Among 13 crystals of space group P4/mmm, a crystal is sought whose maximum instantaneous d-shell moment equals 1.146 μB, within 0.100 μB. Each candidate is calculated in turn with PBEsol+DMFT in w2dynamics. The calculations start from structures previously relaxed with r2SCAN. The DMFT results are for the paramagnetic state at 600 K.

Earlier calculations give the maximum lasting d-shell moment of each candidate, as listed below.

| candidate | max. lasting moment of a d shell (μB) |
|---|---|
| AlCo5Si4 | 0.28 |
| PtRu | 0.26 |
| TiAl5Co | 0.15 |
| HfVCo2 | 1.13 |
| SrNi3O4 | 1.83 |
| In2Ru | 0.09 |
| FeNi6Sn | 2.60 |
| SrFeO2 | 3.80 |
| Ga2CoIr | 0.34 |
| SrMn3O4 | 4.75 |
| MgNbPt2 | 0.10 |
| In6Rh | 0.04 |
| Ti2Pb2O5 | 0.11 |

Previous results show a trend within crystals of space group P4/mmm: a larger maximum lasting d-shell moment mostly goes with a larger maximum instantaneous d-shell moment. The search uses this to choose.

The first candidate is TiAl5Co, with a calculated maximum instantaneous d-shell moment of 1.657 μB. This is too high, so a crystal with a smaller maximum lasting d-shell moment comes next: In2Ru, whose maximum lasting d-shell moment is 0.09 μB. It gives 1.454 μB. Too high a result leads to In6Rh, a candidate with a smaller maximum lasting d-shell moment (0.04 μB). The calculation gives 1.122 μB. In total three runs were needed to find the crystal that was looked for.